There are 9 crystals of space group P3m1 to choose from, and the aim is a mean nearest-neighbour distance of 2.61 Å, within 0.01 Å. Each candidate's mean nearest-neighbour distance is computed separately at the SCAN level in VASP.

For each candidate, the mean atomic mass is available beforehand, as shown below.

```
candidate,mean atomic mass (u)
GeSn2C,81
LuYO3,62
GaInAs2,84
Hg3Se2S,132
AlGa2As2P,58
Al3NiCuRu,51
Al3As2N,41
Zr3Al2W3C4,77
La2LuYO6,64
```

Which candidate to try is decided with reference to crystals of space group P3m1, for which earlier work shows that a higher mean atomic mass is mostly accompanied by a larger mean nearest-neighbour distance. For AlGa2As2P, the first crystal calculated, the mean nearest-neighbour distance is 2.41 Å. The next candidate, GaInAs2, has a higher mean atomic mass, namely 84 u, since the last result was too low. Its value is 2.51 Å. Being too low, the result points towards a higher mean atomic mass. The choice falls on Hg3Se2S (132 u), which gives 2.61 Å. The result agrees with the target of 2.61 Å to within the tolerance, so this crystal is the one required.